Solution: choosing the biaxial strain in the (0001) plane that gives AlN (wurtzite) its wanted minimum optical phonon frequency

Sought is the biaxial strain in the (0001) plane that brings the minimum optical phonon frequency of AlN (wurtzite) to 167.88 cm⁻¹, to within 3.00 cm⁻¹, as calculated with MEAM in LAMMPS 22 Jul 2025. Only the following settings are available: -2.4, -1.6, -0.8 and 0 %.

At -1.6 %, the first run gives 174.09 cm⁻¹. Too high so far. A second run at -0.8 %, needed to see the direction, gives 185.34 cm⁻¹. From the last two runs, a linear estimate gives about -2.04 %. Of the settings available, -2.4 % is nearest: 161.45 cm⁻¹. The target of 167.88 cm⁻¹ lies between the results for -2.4 % and -1.6 %, which are neighbouring settings, but neither result is within the tolerance. The closest is -1.6 %, with 174.09 cm⁻¹. A straight line between the two results reaches the target at about -1.99 %.